This record follows a search through 13 crystals that contain nitrogen for a band gap of 1.642 eV, within 0.080 eV. Each candidate is calculated in turn with PBEsol, using the unnamed code.

The mean nearest-neighbour distance of each candidate is known from earlier calculations and is listed below.

```
candidate   structure  mean nearest-neighbour distance (Å)
Zr3Si3N8           Pm                               1.8234
Zr2InN       P6_3/mmc                               2.4651
ZnGa2GeN4       I-42m                               1.9078
Ca3N2            R-3c                               2.3870
LaN2         fluorite                               2.4911
InAlN2            R3m                               1.9509
TiNb2N3          C2/m                               2.1289
ZrTiNbN3         Imm2                               2.1568
AlN          P6_3/mmc                               1.9061
Sc4InN5          I4/m                               2.1879
ZrW3N4           C2/m                               2.1113
HfNb2Ru3N6       P3m1                               2.1032
Al3InAs2N2         C2                               2.0891
```

The choice is guided by what earlier results show for crystals that contain nitrogen: where the mean nearest-neighbour distance is larger, the band gap is mostly smaller.

1. Starting with ZrW3N4, we obtain 0.000 eV.
2. Since the value falls short of the target, Zr3Si3N8 was taken next because of its smaller mean nearest-neighbour distance of 1.8234 Å. The result is 1.902 eV.
3. From a linear estimate based on the last two results, the target should lie at a mean nearest-neighbour distance of roughly 1.8628 Å. We take AlN, whose mean nearest-neighbour distance of 1.9061 Å is nearest, and get 3.323 eV.
4. The rule of thumb fails for AlN, whose result lies further from the target. So the mean nearest-neighbour distance is not the only thing that counts. We continue the search. Since the result exceeds the target, the next choice is HfNb2Ru3N6, whose mean nearest-neighbour distance of 2.1032 Å is larger. It yields 0.000 eV.
5. The last two results, joined by a straight line, suggest a mean nearest-neighbour distance of about 2.0058 Å. Among those left, InAlN2 (1.9509 Å) is closest. The result is 0.822 eV.
6. Too low. Moving to a smaller mean nearest-neighbour distance, the search takes ZnGa2GeN4, at 1.9078 Å, which returns 1.629 eV.

So this is the crystal that was looked for, and no further candidates need to be checked.